The task is to locate the strain along [100] under uniaxial stress for which the minimum direct gap of NaGaSi2O6 (C2/c) equals 3.861 eV, with a tolerance of 0.007 eV. All runs use LDA in GPAW. The geometries come from an earlier relaxation with PBE. Calculations are available only at 0, +0.75, +1.5 and +2.25 %, so the question can be answered only for these settings.

The search begins at +1.5 %, where the result is 3.904 eV.

Too high a value after one run leaves the direction open, so +2.25 % is tried next and gives 3.858 eV.

The result is close enough to the target value of 3.861 eV, so the search ends after two runs.

Between the runs, interpolation gives about +2.201 % as the setting for exactly 3.861 eV.